To find the thickness of a film with (100) faces at which SnO2 (P4_2/mnm) has an electron affinity of 6.092 eV within 0.020 eV, runs at several settings are calculated with HSE06@PBE in GPAW. Structural relaxation was done beforehand with PBEsol, a different method from that of the calculations themselves. Calculations are available only at 4.8, 7.2, 9.5 and 11.9 Å.

The first run, at 7.2 Å, gives 6.213 eV.

That is too high. To find out which way the value moves, a second run is made at 4.8 Å, and it gives 6.078 eV.

Since the value is now within the tolerance, no further runs are needed. The search took two runs in all.